Objective: find the biaxial strain in the (0001) plane at which the band gap of La2ScAlO6 (R-3) reaches 4.388 eV within 0.020 eV. Each run is a PBE calculation in Quantum ESPRESSO. Runs are available only at the following settings: -0.8, 0, +0.8 and +1.6 %.

The first run is made at +1.6 % and gives 4.173 eV. The first run used a setting at one end of the available range and gave a value below the target. Only settings on one side remain. The next run uses +0.8 % and gives 4.284 eV. From a linear estimate the target lies at about +0.05 %. At 0 %, the nearest available setting, the value is 4.393 eV. The tolerance is met. No further runs are made.